## Adjusting biaxial strain in the (0001) plane to reach a target strain normal to the plane in ZrMoSe4 (P-6m2)

The question is: what biaxial strain in the (0001) plane brings the strain normal to the plane of ZrMoSe4 (P-6m2) to −0.6 %, to within 0.1 %? The calculations use LDA in SIESTA. Runs can be done at -2, -1, +1 and +2 %, and at no other setting.

Starting at +2 %, the calculation gives −1.3 %. At this point the result is too low. It is known that a crystal that is stretched in a plane usually gets thinner across it. Applying this, the next setting is −1 %, and the run gives 0.4 %. A linear estimate from the last two runs puts the target near +0.8 %. We use the closest available setting, +1 %. It gives −0.6 %. This is within the tolerance, so the search ends.

Here are all the runs from the steps above, in the order in which they were made.

```json
[
  {"strain (%)": 2, "normal strain (%)": -1.3},
  {"strain (%)": -1, "normal strain (%)": 0.4},
  {"strain (%)": 1, "normal strain (%)": -0.6}
]
```